We have 12 crystals of three elements. We want one whose entropy at 298 K is 27.25 J/(K·mol of atoms), give or take 1.00 J/(K·mol of atoms). The entropy at 298 K comes from PET-OMAD-S calculations in UPET 0.3.1, one crystal after another.

The mean atomic mass is already known for each candidate. The table lists it.

```
candidate	structure	mean atomic mass (u)
CaCu2Si2	Fmmm	45
Ca3PbTe4	Pm-3m	105
KInTe2	I4/mcm	102
GaInSb2	P3m1	107
K2PtBr4	P4/mmm	85
CuBS2	I-42d	35
MgInNi2	Heusler	64
AlB5N6	P31m	14
AlGa2As3	I-4m2	65
KCu2Se2	I4/mmm	65
ScAlO3	R3c	24
VWSi4	P4/mmm	58
```

For crystals of three elements, a higher mean atomic mass mostly means a higher entropy at 298 K. We use this to choose the next candidate. We calculate KCu2Se2 first. It gives 40.76 J/(K·mol of atoms). Too high. We move to a lower mean atomic mass and pick CuBS2, whose mean atomic mass is 35 u. This gives 20.43 J/(K·mol of atoms). A straight line through the last two results puts the target at a mean atomic mass of about 45 u. Of the remaining candidates, CaCu2Si2 comes nearest (45 u). It gives 27.46 J/(K·mol of atoms). So the search ends with this crystal, close enough to 27.25 J/(K·mol of atoms).